Selecting from crystals that contain yttrium by band gap

The aim is to find, among 13 crystals that contain yttrium, one with a band gap of 1.555 eV (tolerance 0.200 eV). Candidates are calculated one by one using revPBE in SIESTA.

Previous calculations supply the formation energy of each candidate, shown in the table that follows.

```
candidate	structure	formation energy (eV/atom)
LaYAl2O6	R32	-3.2660
YZnSiN3	Cc	-1.0560
YAlO3	P6_3/mmc	-3.1277
YGaN2	P3m1	-0.8759
Na2YAuF6	Fm-3m	-2.6973
Y2MgNiAu	Cmmm	-0.5697
YGaN2	R-3m	-0.8152
YRe2SiC	Cmcm	-0.4952
YRe2GeC	Cmcm	-0.2695
LuYTa2O8	P2	-3.1654
YScInN3	I4mm	-1.1220
YRu3Si2	P6/mmm	-0.6253
YScN2	P3m1	-1.7713
```

Among crystals that contain yttrium, a higher formation energy has mostly gone with a smaller band gap in earlier results. The search used this as a guide.

The first candidate is LaYAl2O6, with a band gap of 4.475 eV. As the result exceeds the target, the next candidate has a higher formation energy. YScInN3 (-1.1220 eV/atom) yields 0.712 eV. On a linear estimate the target corresponds to a formation energy of about -1.6023 eV/atom. Among those left, YScN2 lies closest with -1.7713 eV/atom. Its result is 1.521 eV. This crystal meets the target within the tolerance, and the search finished after three runs.